For 12 crystals of space group F-43m, r2SCAN calculations in VASP 6.6.1 determine the formation energy one crystal at a time until one matches −1.2782 eV/atom within 0.1000 eV/atom. Earlier calculations give the mean nearest-neighbour distance of each candidate, listed below.

| candidate | mean nearest-neighbour distance (Å) |
|---|---|
| Li2AlAg | 2.72 |
| MgAl4CdS8 | 2.43 |
| MgSc4ZnSe8 | 2.57 |
| TiSiO4 | 1.65 |
| NaLaHfNbO6 | 2.17 |
| BaNaLaTeO6 | 2.13 |
| RbKInCuCl6 | 2.71 |
| Zn2AuGe | 2.79 |
| Mn2AlCo | 2.56 |
| Ni2CuSn | 2.57 |
| SrMgHfTiO6 | 2.12 |
| Li2AgSb | 2.86 |

In earlier results, crystals of space group F-43m whose mean nearest-neighbour distance is larger mostly show a formation energy that is higher. The choice of candidates relies on this.

1. The search begins with Zn2AuGe, which gives 0.2209 eV/atom.
2. The result exceeds the target. We pick MgAl4CdS8, with a smaller mean nearest-neighbour distance of 2.43 Å, and obtain −1.2666 eV/atom.

With this result inside the tolerance, the search is complete.